**Screen of bismuth-doped crystals by change in volume per atom**

Using PET-MAD-S 1.6 in UPET 0.3.1, the change in volume per atom is calculated candidate by candidate until one of the 14 bismuth-doped crystals comes within 0.20 % of 3.30 %.

Earlier calculations give the distance to the site's neighbours for every candidate, as listed here.

```
candidate    crystal structure                                                                defect  mean distance to neighbours (Å)
Si3GeC2                   C222                                            Bi-doped, cell of 24 atoms                            2.477
Si2GeSn3N8                  Pm                                            Bi-doped, cell of 28 atoms                            2.085
Si5Ge                     C2/m                                            Bi-doped, cell of 36 atoms                            2.641
PdSe2                     Pa-3                                            Bi-doped, cell of 24 atoms                            2.710
TaSiC2                  P6_3mc                                            Bi-doped, cell of 32 atoms                            2.269
NbTe2                     C2/m                                            Bi-doped, cell of 27 atoms                            2.920
RhIr3O8                   Cmmm                                            Bi-doped, cell of 24 atoms                            2.122
GaIn3GeTe5                Imm2                                            Bi-doped, cell of 30 atoms                            3.026
Ti3Sb                    Pm-3n                                            Bi-doped, cell of 32 atoms                            2.961
SiGe6                     C2/m                                            Bi-doped, cell of 28 atoms                            2.690
Li4Mg2SiSn                Cmm2                                            Bi-doped, cell of 32 atoms                            3.128
Mg3Cu2As2Te             P4/mmm                                            Bi-doped, cell of 32 atoms                            2.812
PtRhO4                    Cmmm                                            Bi-doped, cell of 24 atoms                            2.103
AlGa2As3                  Imm2  Bi-doped, +0.75% biaxial strain in the (001) plane, cell of 30 atoms                            2.651
```

Guided by earlier results for bismuth-doped crystals, the search assumes that a larger distance to the site's neighbours mostly means a smaller change in volume per atom. A first calculation for Bi-doped Ti3Sb yields a change in volume per atom of 0.64 %. Since the value is below the target, a candidate with a smaller distance to the site's neighbours is chosen: Bi-doped Si3GeC2, at 2.477 Å. Its result is 3.28 %. Here the search is complete. This is the crystal that matches 3.30 %.